This report covers a search for the biaxial strain in the (0001) plane that gives TaNbC2 (P-6m2) a strain normal to the plane of -0.6 % within 0.1 %, based on WC calculations in GPAW 26.7.0. The search is confined to -1.5, -0.75, +0.75 and +1.5 %, since runs are possible at these settings only.

A first run at -1.5 % gives a value of 0.6 %. The result so far is too high, and a crystal that is stretched in a plane usually gets thinner across it. On that basis the search continues with +0.75 %, which returns -0.3 %. By a linear estimate the target lies at about +1.50 %. The nearest setting, +1.5 %, is run next and gives -0.6 %. That meets the target of -0.6 % within the set tolerance, so no further runs are needed.